### Determining the strain along [100] under uniaxial stress that yields a target density in TiWSi2 (Pm)

The aim is to determine the strain along [100] under uniaxial stress at which the density of TiWSi2 (Pm) reaches 8.356 g/cm³ to within 0.005 g/cm³. The question is addressed through calculations with PBEsol in VASP. Runs were possible at -0.8, 0, +0.8 and +1.6 % only, and the discussion below is confined to these settings.

The first calculation, at +1.6 %, gives 8.321 g/cm³. At 0 %, the calculation gives 8.385 g/cm³. This setting was selected because the preceding value was too low and because stretching a crystal usually lowers its density.

A straight line through the last two results reaches the target at about +0.72 %. The nearest available setting is +0.8 %, which gives 8.353 g/cm³. The result agrees with the target of 8.356 g/cm³ to within the tolerance, so no further runs are required.